We want to find the number of layers at which HfSe2 (CdI2 type) attains a band gap of 0.334 eV, to within 0.008 eV. This is done with a series of calculations using PBE in FLEUR MaX-R8.1. The structures used here were not relaxed with the same method but had been relaxed beforehand with PBE+D3(BJ). Runs can be made at 1, 2, 3 and 4 layers, but not at values in between or beyond these.

At 3 layers, the initial run gives a value of 0.358 eV. Because the value exceeds the target and one point alone does not reveal the trend, we add a run at 2 layers, which yields 0.403 eV. The direction proved wrong, so we go to the other side, to 4 layers, where the result is 0.336 eV. That is within the tolerance around the target of 0.334 eV, which brings the search to an end.